**Finding the biaxial strain in the (0001) plane that gives CdGeN2 (R3m) its target density**

This part of the work searches over biaxial strain in the (0001) plane for CdGeN2 (R3m) until its density matches 6.37 g/cm³ to within 0.01 g/cm³, using PBE calculations in VASP 6.6.1. For now, the set of settings we can run is limited to -1, 0, +1 and +2 %.

First up is the run at 0 %, which gives 6.27 g/cm³. So far the result is too low. Since stretching a crystal usually lowers its density, we moved to -1 % next, and that gave 6.36 g/cm³. That is within the tolerance, so the search ends here after two runs.